The task is to find the pressure that brings the Poisson's ratio of Al2O3 (R-3c) to 0.237, within 0.001. Calculations with PET-OMAD-S in UPET 0.3.1 answer it. At present the workflow accepts just the settings 0, 1.5, 3, 4.5 and 6 GPa.

We start at 0 GPa and get 0.234. At the outermost setting the first run gives a value that is too low. The remaining candidates all lie on one side, and the next run, with 1.5 GPa, gives 0.237. That meets the tolerance, and the search for 0.237 ends here.